The question is which of 11 crystals that contain sodium has a band gap of 3.308 eV, within 0.070 eV. We calculate the band gap one candidate at a time with PBEsol+U in SIESTA 5.4.2. Before these calculations, the structures were relaxed with a different method, PBE. The table gives the mean atomic mass of each candidate, which is known in advance.

```json
[
  {"candidate": "NaZr2BiO6 (C2/m)", "mean atomic mass (u)": 51.04},
  {"candidate": "NaZrTiBiO6 (Cm)", "mean atomic mass (u)": 46.71},
  {"candidate": "NaMnAsO4 (Pnma)", "mean atomic mass (u)": 30.98},
  {"candidate": "NaFeAsO4 (Pnma)", "mean atomic mass (u)": 31.11},
  {"candidate": "NaCdAsO4 (Pnma)", "mean atomic mass (u)": 39.19},
  {"candidate": "NaLaTi2O6 (I-42m)", "mean atomic mass (u)": 35.36},
  {"candidate": "NaLaHf2O6 (P4/mmm)", "mean atomic mass (u)": 61.49},
  {"candidate": "NaTi2BiO6 (C2/m)", "mean atomic mass (u)": 42.37},
  {"candidate": "Na2H2SO (Pm)", "mean atomic mass (u)": 16.01},
  {"candidate": "NaLaZr2O6 (P4/mmm)", "mean atomic mass (u)": 44.03},
  {"candidate": "NaCuO (I4/mmm)", "mean atomic mass (u)": 34.18}
]
```

The choice is guided by earlier results for crystals that contain sodium, where a higher mean atomic mass usually came with a larger band gap. We start with Na2H2SO. Its band gap is 2.782 eV. That is too low, so we move to a crystal with a higher mean atomic mass: NaFeAsO4, at 31.11 u. It gives 1.147 eV. NaFeAsO4 moved us further from the target, contrary to the rule of thumb. So mean atomic mass alone does not decide it, and we continue. Since the value is too low, we try NaLaHf2O6, which has a higher mean atomic mass of 61.49 u. Result: 3.405 eV. That is too high, so we move to a crystal with a lower mean atomic mass: NaZr2BiO6, at 51.04 u. It gives 3.269 eV. The search is done, since this crystal is the match. Total: four runs.